Search for the biaxial strain in the (0001) plane that gives V2Ge2Te5 (P-3m1) the wanted mean nearest-neighbour distance

The aim is to find the biaxial strain in the (0001) plane at which V2Ge2Te5 (P-3m1) has a mean nearest-neighbour distance of 2.8638 Å (within 0.0006 Å), using rVV10 calculations carried out with the unnamed plane-wave code. Only the settings -1.5, -1, -0.5 and 0 % were accessible in the calculations.

At -1 %, the initial value is 2.8603 Å.

It is known that stretching a crystal usually moves its atoms apart. With the current value too low, -0.5 % is chosen next and yields 2.8637 Å.

That is close enough to 2.8638 Å, and the search concludes after two runs.